The task is to find, among 12 point defects in crystals that contain tungsten, one with a change in volume per atom of 4.694 % within 0.200 %. The change in volume per atom is calculated with rev-vdW-DF2 in VASP 6.6.1, candidate by candidate.

Known distance to the site's neighbours of the candidates, from earlier calculations:

| candidate | crystal structure | defect | mean distance to neighbours (Å) |
|---|---|---|---|
| W4Se5S3 | P3m1 | 16.7% As | 2.579 |
| NbW3Se6S2 | P3m1 | Br-doped, cell of 36 atoms | 2.636 |
| WMo3Te5Se3 | P3m1 | Bi-doped, cell of 36 atoms | 2.901 |
| NbWTe2Se2 | P-6m2 | Sb-doped, cell of 24 atoms | 3.005 |
| Nb2WMoS8 | Pmm2 | 25% Bi | 2.667 |
| W3MoTe2Se6 | P3m1 | Nb-doped, cell of 36 atoms | 2.666 |
| W2Se3S | P3m1 | 25% Fe | 2.395 |
| WMo3Te4Se4 | Pm | 25% As | 2.560 |
| Nb2W2SeS7 | P3m1 | 4.76% Sb | 2.950 |
| W2Mo2Se7S | P3m1 | Ta-doped, cell of 36 atoms | 2.577 |
| WMoSe3S | P3m1 | N-doped, cell of 24 atoms | 2.005 |
| ZrWTe2Se2 | P3m1 | Sb-doped, cell of 24 atoms | 2.972 |

Earlier results show that for point defects in crystals that contain tungsten the distance to the site's neighbours and the change in volume per atom mostly rise together: a larger distance to the site's neighbours, a larger change in volume per atom. The choice follows this rule.

Ta-doped W2Mo2Se7S comes first and gives 0.491 %. This is too low, so next is a crystal with a larger distance to the site's neighbours: Sb-doped ZrWTe2Se2, with 2.972 Å. It gives 0.504 %. The result is below the target, so the next candidate has a larger distance to the site's neighbours. Sb-doped NbWTe2Se2, at 3.005 Å, gives 4.623 %. With the target, 4.694 %, met, this is the crystal sought. The search ends after three runs.